Finding the right pressure for a chosen band gap in ZrPbSeO2 (P4/mmm)

At which pressure does the band gap of ZrPbSeO2 (P4/mmm) reach 0.780 eV, within 0.007 eV? Calculations with PBEsol in FLEUR can answer this. Runs were possible at a fixed set of settings only. These were 0, 2.5, 5, 7.5 and 10 GPa.

We start at 0 GPa. The result is 0.904 eV. A value that is too high at an end of the range leaves just one direction to go. So the search moves to 2.5 GPa. This run gives 0.867 eV. A linear estimate from the last two results points to about 8.4 GPa. We run the closest setting, 7.5 GPa, and get 0.796 eV. The change helped but fell short. A run further along, at 10 GPa, gives 0.762 eV. No setting hits the target. 7.5 GPa and 10 GPa sit next to each other, and their results bracket 0.780 eV. Both miss by more than the tolerance allows. 7.5 GPa comes closest, at 0.796 eV. Drawing a straight line between them puts the target near 8.7 GPa.